**Al3Cu3Ag2 (C2/m): matching a target density by varying the pressure**

The question was at which pressure the density of Al3Cu3Ag2 (C2/m) reached 7.25 g/cm³, within 0.02 g/cm³. We answered it with PBEsol calculations in SIESTA. The answer had to come from runs at 0, 2, 4 and 6 GPa. Those were the only settings allowed.

The search began at 0 GPa, which gave 7.15 g/cm³. Pressure raises the density. The value so far was too low, so this fixed the side to search. We ran 2 GPa and obtained 7.26 g/cm³. This lay within the tolerance of the target, so we stopped.